A search over sheets that contain platinum for a set ionisation energy

We have 12 sheets that contain platinum. We look for one with an ionisation energy of 5.32 eV, within 0.05 eV. Each candidate is calculated separately with PBEsol, using Quantum ESPRESSO.

Each candidate's band gap is known from earlier calculations and is shown in the table.

<table>
<tr><th>candidate</th><th>band gap (eV)</th></tr>
<tr><td>ZrPt3Se8</td><td>0.5</td></tr>
<tr><td>HfPt2SnS8</td><td>1.0</td></tr>
<tr><td>Zr3PtSe8</td><td>0.2</td></tr>
<tr><td>Pt2SnTe2Se2S2</td><td>1.3</td></tr>
<tr><td>Hf4PtSnS12</td><td>1.3</td></tr>
<tr><td>Pt2SnSe4S2</td><td>1.7</td></tr>
<tr><td>PdPtTe2S2</td><td>1.1</td></tr>
<tr><td>PtSnTeSeS2</td><td>0.3</td></tr>
<tr><td>HfPtSe2S2</td><td>0.5</td></tr>
<tr><td>PtS2</td><td>1.8</td></tr>
<tr><td>HfPtSe4</td><td>0.6</td></tr>
<tr><td>Pt2SnTe4S2</td><td>1.1</td></tr>
</table>

For sheets that contain platinum, earlier results link the two properties: a larger band gap mostly comes with a higher ionisation energy. This tells us which candidate to try.

For Pt2SnTe2Se2S2, the first candidate, we get 5.56 eV. This is too high. So we pick a crystal with a smaller band gap: HfPt2SnS8, with 1.0 eV. It gives 6.24 eV. The value for HfPt2SnS8 went away from the target. The band gap is clearly not the only factor. The search continues. We are too high. A crystal with a smaller band gap should help. Zr3PtSe8 has 0.2 eV and gives 5.34 eV. This crystal is the one we were looking for.